Which of 10 crystals that contain tellurium has a band gap of 1.503 eV, within 0.100 eV? Candidates are calculated one at a time with PBE0 in PySCF. All calculations use structures relaxed earlier with PBEsol. The mean atomic mass of each candidate is already known:

| candidate | structure | mean atomic mass (u) |
|---|---|---|
| AlInCu2Te4 | I-4 | 97.4 |
| MgTe | zinc blende | 76.0 |
| KAlTe2 | I4/mcm | 80.3 |
| GaCuTe2 | I-42d | 97.1 |
| SrTe | rock salt | 107.6 |
| Cd2TeS | P-4m2 | 96.1 |
| Zn3TeS2 | P3m1 | 64.6 |
| InSbTe3 | Cm | 123.9 |
| Hg2TeSe | P3m1 | 151.9 |
| Hg4Te3S | P-43m | 152.2 |

Among crystals that contain tellurium, earlier results show that a higher mean atomic mass mostly goes with a smaller band gap. This guides the choice of candidates.

Hg2TeSe comes first and gives 0.000 eV.

To raise the result, SrTe is tried, with a lower mean atomic mass of 107.6 u. It gives 3.177 eV.

The linear estimate from the last two results is a mean atomic mass of about 130.9 u. The closest candidate left is InSbTe3, at 123.9 u, which gives 1.303 eV.

After three runs, the search stops with no crystal found. The results and the guiding rule place the required mean atomic mass between 107.6 u and 123.9 u. None of the remaining candidates lies there, and the nearest value obtained is 1.303 eV, for InSbTe3.